**Choosing the biaxial strain in the (001) plane for a desired volume per atom in Cd2Hg2Te2SeS (Pmm2)**

This section determines the biaxial strain in the (001) plane for which Cd2Hg2Te2SeS (Pmm2) attains a volume per atom of 30.151 Å³, to within 0.030 Å³, using Stillinger-Weber calculations in LAMMPS. Only the settings -1, -0.5, 0, +0.5 and +1 % are available for the runs.

The search begins at -1 %, where the result is 29.626 Å³.
Stretching a crystal usually gives it more volume, as is known from physics. With the current value too low, this fixes the side on which the next setting lies, and 0 % was therefore run. Its result was 29.895 Å³.
Drawing a straight line through the last two runs places the target near +0.95 %. The closest setting that can be used is +1 %, and there the result is 30.163 Å³.
This is close enough to the target to end the search, which took three runs in total.

Each of the runs mentioned above is listed in the table that follows, in the order of calculation.

```
strain (%)  volume per atom (Å³)
-1                        29.626
0                         29.895
1                         30.163
```